This search looked for a crystal among 13 crystals that contain gadolinium whose maximum atomic spin moment was 6.906 μB to within 0.008 μB. Each candidate was calculated separately with PBEsol in the unnamed code. Values of volume per atom for each candidate, taken from earlier calculations, were as follows.

```
candidate  structure  volume per atom (Å³)
GdCo4Ni         Cmmm                  13.3
GdY3Cu2O8       Amm2                  12.2
Gd2BiN        P4/nmm                  23.3
ThGd2Fe9         R3m                  14.5
Gd3GaO6           Cm                  14.8
Gd2O3           R-3c                  15.0
SmGd       NiAs type                  32.5
Gd2Ti2O7       Fd-3m                  11.8
Gd2BiO2       I4/mmm                  20.2
Gd2GaAu2P      P-6m2                  20.5
GdGa3O6         C2/m                  12.5
GdGa3O6           R3                  10.7
Gd4BiSbS4     P4/mmm                  26.4
```

Among crystals that contain gadolinium, a larger volume per atom had mostly gone with a larger maximum atomic spin moment in earlier results, and the choice was guided by this. The first calculation, for Gd2Ti2O7, gave 6.745 μB. Being too low, the value called for a crystal with a larger volume per atom. Gd2BiO2, at 20.2 Å³, was chosen and gave 6.830 μB. The last two results, joined by a straight line, suggested a volume per atom of about 27.7 Å³. The next run was therefore for Gd4BiSbS4, at 26.4 Å³, and gave 6.906 μB. The tolerance was met with this crystal, and the search ended.